Among 9 crystals that contain lanthanum, a crystal with a formation energy of -0.654 eV/atom within 0.100 eV/atom is sought. The formation energy is obtained for one candidate after another from MACE-MPA-0 calculations in MACE 0.3.16. For each candidate, the volume per atom is already known from previous calculations and is listed below.

```
candidate	structure	volume per atom (Å³)
La2Cu2Ag	P4/mbm	23.8
LaLu2TiO6	P3m1	13.0
NaLaTi2O6	Fm-3m	11.9
La2YScO6	P4/mmm	14.9
La3AgSiS7	P6_3	23.2
NaLaBi	I4/mmm	36.0
LaOs2Si2	I4/mmm	18.2
BaLaAgTeO6	F-43m	15.1
La2Al2GaAs	Imm2	23.5
```

Among crystals that contain lanthanum, a larger volume per atom has in earlier results mostly gone with a higher formation energy. The choice of candidates is guided accordingly.

For La2Cu2Ag, the first candidate, the calculated formation energy is -0.218 eV/atom. With the result too high, a candidate with a smaller volume per atom is selected, namely La3AgSiS7 at 23.2 Å³. It yields -1.623 eV/atom. The result lies below the target, so La2Al2GaAs is taken next because of its larger volume per atom of 23.5 Å³. It gives -0.750 eV/atom. This is the crystal that was sought, and the search ends.